### Finding the pressure for a set mean nearest-neighbour distance in AlAgO2 (R3m)

The search varies the pressure until the mean nearest-neighbour distance of AlAgO2 (R3m) matches 1.9913 Å within 0.0010 Å, using PBE in VASP. Only the settings 0, 1.5, 3 and 4.5 GPa are available for this search.

A first run at 0 GPa returns 1.9934 Å. The value so far is too high. Since pressure usually brings the atoms closer together, the search moves to 1.5 GPa, which gives 1.9878 Å. The search ends without a match. The results for 0 GPa and 1.5 GPa, two adjacent settings, enclose 1.9913 Å but both miss the tolerance. Of the two, 0 GPa comes closest with 1.9934 Å. Interpolating linearly between them gives an estimate of about 0.6 GPa.